**Tuning the minimum direct gap of WO3 (P-42_1m) through the strain along [110] under uniaxial stress**

The question for WO3 (P-42_1m) is this: at which strain along [110] under uniaxial stress does its minimum direct gap come to 1.592 eV, within 0.009 eV? Calculations with r2SCAN+SOC in the unnamed plane-wave code will tell us. All crystal structures had first been relaxed with r2SCAN, and the calculations were then carried out on those structures. The only settings at which we can run the calculation are 0, +0.5, +1 and +1.5 %.

The search opens with a run at 0 %, which gives 1.567 eV. A value that is too low at an end of the range tells us which way to go, since settings exist on one side only. The next step is +0.5 %, and this run gives 1.610 eV. No available setting meets the target of 1.592 eV. It lies between the results for 0 % and +0.5 %, which are neighbours, but both miss the tolerance. Of these, +0.5 % comes closest with 1.610 eV, and linear interpolation places the target at about +0.29 %.